## Band gap of Zn4TeSe3 (P-43m) as a function of pressure

For Zn4TeSe3 (P-43m), the pressure that gives a band gap of 1.210 eV within 0.030 eV is determined with PBE, using Quantum ESPRESSO. Calculations can be carried out at 0, 2, 4 and 8 GPa and at no other settings.

A first run is made at 8 GPa and gives 1.266 eV.

The first run was made at one end of the available settings, and its value was too high. Only settings on one side remain, so 4 GPa was run next. It gave 1.134 eV. The search ends without a setting being found. The results for 4 GPa and 8 GPa, which are neighbours among the available settings, enclose 1.210 eV, yet both lie outside the tolerance. 8 GPa comes closest, at 1.266 eV. By linear interpolation, 1.210 eV would be reached at about 6.3 GPa.